This section follows a search for the thickness of a hydrogen-capped film with (001) faces that gives Sn (diamond) a minimum direct gap of 1.717 eV, within 0.050 eV, the minimum direct gap being calculated with PBEsol+D3 in GPAW. The crystal structures used here had been relaxed beforehand with PBEsol. The search is confined to the settings 4.9, 6.5, 8.2 and 9.8 Å, since these are the only ones at which a run can be made.

The search opens with a run at 6.5 Å, which gives 1.176 eV.

The value so far lies below the target, but one run alone does not reveal the direction in which to move, so a second is made at 4.9 Å, giving 1.699 eV. With this value inside the tolerance, the search comes to an end.